Which biaxial strain in the (0001) plane gives NiAs (NiAs type) a Fermi velocity of 5.44 ×10⁵ m/s, to within 0.03 ×10⁵ m/s? Calculations with r2SCAN in VASP are used to find out. Consider only 0, +0.75, +1.5 and +2.25 %, since runs at any other setting are not possible here.

Start with 0 %. The result is 6.02 ×10⁵ m/s.

At the outermost setting the value is too high. The remaining candidates all lie on one side, and the next is +0.75 %. This run gives 5.84 ×10⁵ m/s.

Drawing a straight line through the last two results puts the target near +2.42 %. The closest setting available is +2.25 %. It gives 5.46 ×10⁵ m/s.

The tolerance is satisfied, and the search is complete.